### Finding a crystal of the right Young's modulus among crystals that contain scandium

Using PET-MAD-S 1.6 in UPET, we calculate the Young's modulus of 11 crystals that contain scandium one at a time until one reaches 280.3 GPa, within 9.0 GPa.

The following table gives the volume per atom of every candidate, as found in earlier calculations.

```
candidate     structure  volume per atom (Å³)
ScTi5             P-62m                  18.6
ScAl2In3N6         C2/m                  10.9
ScAlGa2In4N8         C2                  13.6
YSc2AlN4             Cm                  11.4
Sc3Al2N5           C2/m                  10.2
Sc2ZnPd         Heusler                  18.1
Y2Sc3N5            Immm                  12.7
ScGaAsN            P3m1                  18.2
ScInN2             Pmmm                  11.9
YSc2InAs4        I4/mmm                  22.5
ScAl4InN6          P3m1                  11.9
```

To decide which candidate to try, we rely on earlier results for crystals that contain scandium, in which those with a larger volume per atom mostly have a lower Young's modulus. ScAl4InN6 is calculated first, and its Young's modulus is 220.6 GPa. The value is too low. A smaller volume per atom should help, so we take ScAl2In3N6, whose volume per atom is 10.9 Å³, and obtain 322.5 GPa. The linear estimate from the last two results is a volume per atom of roughly 11.3 Å³. Among those left, YSc2AlN4, at 11.4 Å³, is nearest, and its calculation gives 275.7 GPa. This crystal satisfies the target of 280.3 GPa, which ends the search.